A target formation energy among crystals that contain calcium

The aim was to find, among 11 crystals that contain calcium, one whose formation energy is -1.9123 eV/atom to within 0.0800 eV/atom, calculating candidates one after another with PBEsol in GPAW 26.7.0.

The volume per atom of every candidate is available from earlier calculations and is collected here.

```
candidate         structure  volume per atom (Å³)
CaAuAs         half-Heusler                22.873
Ca2GaSb                Amm2                27.027
Ca2TiSnO6              I4/m                11.803
CaY2Se4              spinel                29.802
Ca2TiSnO6              P4mm                12.446
CaMgInAgSe4             I-4                28.585
Ba2SrCaLi4Bi4          C2/m                29.406
CaNbCrPbO6            F-43m                11.937
CaCd3Ge              P4/nmm                23.089
CaAlAsO              P6_3mc                18.413
SrCaO2                P-6m2                15.095
```

In earlier results for crystals that contain calcium, the formation energy was mostly higher where the volume per atom was larger. The search uses this as a guide. For CaMgInAgSe4, the first candidate, the formation energy is -0.9026 eV/atom. Too high, so a smaller volume per atom was needed next. CaAuAs, with a volume per atom of 22.873 Å³, yields -0.7270 eV/atom. The result for CaAuAs moved away from the target, against the rule of thumb, so the volume per atom is clearly not all that counts. We continued the search nonetheless. Since the result is too high, we chose SrCaO2, whose volume per atom is smaller at 15.095 Å³, and obtained -2.7782 eV/atom. The last two results, taken on a straight line, call for a volume per atom near 18.378 Å³, and the best match remaining, CaAlAsO with 18.413 Å³, gives -1.8568 eV/atom. The target, -1.9123 eV/atom, is thus matched within the tolerance, and the search ends with this crystal after four runs.